The goal is a minimum direct gap of 2.95 eV, within 0.10 eV. The candidates are 10 crystals of space group P-4m2 that contain sulfur. We calculate them one after the other with GLLB-SC, using GPAW. The structures used here come from an earlier relaxation with PBEsol, which is another method.

For every candidate, the mean atomic mass is known in advance. Here it is.

| candidate | mean atomic mass (u) |
|---|---|
| ZnPbS2 | 84 |
| ZrHfS4 | 66 |
| Mg2SeS | 40 |
| BeHgS2 | 68 |
| Cd2SeS | 84 |
| ZnHgS2 | 83 |
| CdPbS2 | 96 |
| Zn2SeS | 60 |
| ZnBeS2 | 35 |
| ZnCd2HgS4 | 77 |

Earlier results for crystals of space group P-4m2 that contain sulfur show a pattern. Those with a higher mean atomic mass mostly have a smaller minimum direct gap. This guides our choice.

The search begins with CdPbS2, which gives 2.54 eV.

Too low. We move to a lower mean atomic mass and choose ZnPbS2, whose mean atomic mass is 84 u. The result is 2.51 eV.

Against the rule of thumb, ZnPbS2 moves us away from the target. The mean atomic mass is clearly not all that counts. The search continues. As the last result was too low, the search moved to a lower mean atomic mass and took ZnCd2HgS4 (77 u), giving 1.78 eV.

For ZnCd2HgS4, the value went the wrong way. The rule of thumb does not hold here. The mean atomic mass is not the only factor. The search goes on. With the result below the target, Zn2SeS is chosen for its lower mean atomic mass of 60 u. It gives 2.89 eV.

The search ends here, after four runs. This is the crystal we looked for.